## What strain along [001] under uniaxial stress brings SrSi6N8 (Imm2) to the wanted band gap

Problem: find the strain along [001] under uniaxial stress for which the band gap of SrSi6N8 (Imm2) is 3.27 eV, within 0.01 eV. Method: calculations with PBE+D3, carried out in SIESTA. These calculations use structures that had already been relaxed with r2SCAN. Only the settings -4.5, -3, -1.5 and 0 % are available for the runs, so the answer has to be one of these.

A first run is made at 0 %, and it gives 3.20 eV. Next comes -3 %, which gives 3.35 eV. It is chosen because the first run, made at the extreme setting, gave a value that was too low, so only settings on the opposite side are left to try. From a straight line through the two latest points, the target should be near -1.4 %. At -1.5 %, the nearest possible setting, we get 3.27 eV. Since this value lies within the tolerance, no further run is needed.